# Volume per atom of PtSe2 (CdI2 type) as a function of biaxial strain in the (0001) plane

Sought: the biaxial strain in the (0001) plane that gives PtSe2 (CdI2 type) a volume per atom of 20.107 Å³ ± 0.020 Å³. Method: PBE+D3(BJ). Program: VASP 6.6.1. Calculations are available only at 0, +0.8, +1.6 and +2.4 %.

Run 1: 0 %, result 19.795 Å³. It is known that stretching a crystal usually gives it more volume. As the value so far is too low, the search continued with +0.8 %. The result was 19.891 Å³. A straight line through the last two runs reaches the target at about +2.60 %. The nearest available setting is +2.4 %, which gives 20.097 Å³. This is within the tolerance of the target, and the search ends.